## Finding a crystal with the right density among crystals that contain carbon

We have 14 crystals that contain carbon, and we want the one whose density comes to 7.3 g/cm³, give or take 0.3 g/cm³. Each candidate gets its own PET-MAD-S 1.6 calculation in UPET. To guide the choice we have the mean atomic mass for all candidates, as listed here.

| candidate | structure | mean atomic mass (u) |
|---|---|---|
| TiCdSeC | Pmm2 | 62.81 |
| TaMoC2 | R3m | 75.23 |
| Nb5MoP3C3 | P3m1 | 57.45 |
| SnGeSiC | R3m | 57.86 |
| Nb2WCN2 | C2 | 68.28 |
| Ca4Si6BC | R3 | 29.30 |
| Ta2VCN2 | Amm2 | 75.48 |
| Ba2Na2CS | P-6m2 | 60.79 |
| ZrHf5C2N4 | C2/m | 88.64 |
| TaNb6C7 | R-3m | 58.75 |
| Cr4AlGaC2 | P-6m2 | 41.09 |
| Hf3Al3C5 | P6_3/mmc | 61.50 |
| VMoC | I-4m2 | 52.97 |
| SnC7 | Cm | 25.35 |

To choose the next candidate, we lean on earlier results for crystals that contain carbon, which show that those with a higher mean atomic mass mostly have a higher density.

1. Starting with Cr4AlGaC2, the density is 6.3 g/cm³.
2. This is below the target. The next crystal is VMoC, whose mean atomic mass of 52.97 u is higher. It gives 7.4 g/cm³.

This is the crystal we were looking for, so the search ends here.